The task is to tune the strain along [001] under uniaxial stress for HfO2 (P2_1/c) until its band gap is 4.088 eV, give or take 0.010 eV. Each run is a PBEsol calculation in VASP 6.6.1. Only -3, -2, -1 and 0 % can be used as settings.

Starting at 0 % gives 3.958 eV.

As the first run was made at an end of the range and fell short, there is just one direction left to explore. Trying -1 % gives 4.002 eV.

The linear estimate from the last two runs is about -3.0 %. We take -3 %, the closest available setting. The result is 4.182 eV.

The last two runs define a straight line. It meets the target at roughly -2.0 %. At -2 %, the nearest setting, we get 4.081 eV.

That is close enough to 4.088 eV. We stop here.

The table lists all runs described above, in the order they were made.

| strain (%) | band gap (eV) |
|---|---|
| 0 | 3.958 |
| -1 | 4.002 |
| -3 | 4.182 |
| -2 | 4.081 |